Aim: among 8 crystals of space group Imm2, find one with a minimum direct gap of 0.77 eV, within 0.08 eV. Candidates are calculated one by one with PBEsol in GPAW.

Each candidate has a known mean nearest-neighbour distance from earlier calculations. They are as follows.

<table>
<tr><th>candidate</th><th>mean nearest-neighbour distance (Å)</th></tr>
<tr><td>Cd2HgS3</td><td>2.524</td></tr>
<tr><td>Zn2HgS3</td><td>2.354</td></tr>
<tr><td>CaSc2TiO6</td><td>1.962</td></tr>
<tr><td>YScInN3</td><td>2.282</td></tr>
<tr><td>Al3SbAsP</td><td>2.467</td></tr>
<tr><td>CsInP2S6</td><td>2.287</td></tr>
<tr><td>Al2InAs3</td><td>2.482</td></tr>
<tr><td>SiCO4</td><td>1.434</td></tr>
</table>

In earlier results for crystals of space group Imm2, the minimum direct gap was mostly smaller where the mean nearest-neighbour distance was larger. This rule, limited to crystals of space group Imm2, informs the selection.

The search starts with Al3SbAsP, whose minimum direct gap comes out at 1.13 eV.

Since the value is too high, Cd2HgS3 is chosen for its larger mean nearest-neighbour distance of 2.524 Å. Its result is 0.47 eV.

The result falls short. Choosing a smaller mean nearest-neighbour distance leads to Al2InAs3 (2.482 Å), which gives 1.04 eV.

The search stops here without a result. The target was 0.77 eV. Going by the rule and the values gathered, the mean nearest-neighbour distance should lie between 2.482 Å and 2.524 Å, yet no candidate still to be tried falls within those bounds. Al2InAs3 came closest, at 1.04 eV.